To determine the biaxial strain in the (111) plane at which AlAs (zinc blende) attains a volume per atom of 22.99 Å³, within 0.04 Å³, a series of PBEsol calculations was carried out in GPAW 26.7.0. Only the settings -0.8, 0, +0.8 and +1.6 % can be examined, as the runs are restricted to these values.

The search begins at +0.8 %, where the value is 23.23 Å³. It is known that stretching a crystal usually gives it more volume. As the result so far was too high, the search continued with 0 %, yielding 22.96 Å³. That result falls within the tolerance, which brought the search to an end.